**Finding a crystal with a target isotopically pure lattice thermal conductivity at 300 K among crystals that contain nitrogen**

Which of 9 crystals that contain nitrogen has an isotopically pure lattice thermal conductivity at 300 K of 5 W/(m K), within 1 W/(m K)? We calculate the isotopically pure lattice thermal conductivity at 300 K for one candidate at a time, with PET-OMAD-S in UPET 0.3.1. We start from the transverse speed of sound values of the candidates, which come from earlier calculations:

```
candidate  structure  transverse speed of sound (km/s)
Al2PN         Pmn2_1                               4.4
YScAl2N4        P2/m                               4.9
ScAl2InN4       R-3m                               5.0
Sr3SbN         Pm-3m                               3.0
YSc2InN4        R-3m                               4.4
Sr2ZnN2       I4/mmm                               2.8
ScAlIn2N4       P2/m                               4.0
B3AsN2         I-4m2                               6.7
ScAlInN3        P3m1                               4.5
```

In earlier results for crystals that contain nitrogen, the isotopically pure lattice thermal conductivity at 300 K mostly rises with the transverse speed of sound, so a higher transverse speed of sound points to a higher isotopically pure lattice thermal conductivity at 300 K. This guides our choice. The first candidate is Sr3SbN, with an isotopically pure lattice thermal conductivity at 300 K of 2 W/(m K). Since the value is too low, the next candidate has a higher transverse speed of sound: ScAlIn2N4 with 4.0 km/s, giving 5 W/(m K). So this is the crystal we wanted, found after two runs.